TiWN2 (P-6m2): determination of the thickness of a film with (11-20) faces required for a specified density of states near the Fermi level

We require the thickness of a film with (11-20) faces that brings the density of states near the Fermi level of TiWN2 (P-6m2) to 0.79 states/eV per atom (tolerance 0.01 states/eV per atom). Runs were made with VASP at the PBEsol level. Runs are limited to 4.3, 5.7, 7.1 and 8.5 Å, and no intermediate settings are available.

The first run, at 7.1 Å, gives 0.68 states/eV per atom. The result falls short of the target, but one run cannot show the trend. A second run at 8.5 Å gives 0.54 states/eV per atom. That moved away from the target, so we went the other way, to 4.3 Å, which gives 0.78 states/eV per atom. The value falls within tolerance, which concludes the search after three runs.

The runs described above are listed below in the order in which they were carried out.

```
thickness (Å),DOS within 0.2 eV of the Fermi level (states/eV per atom)
7.1,0.68
8.5,0.54
4.3,0.78
```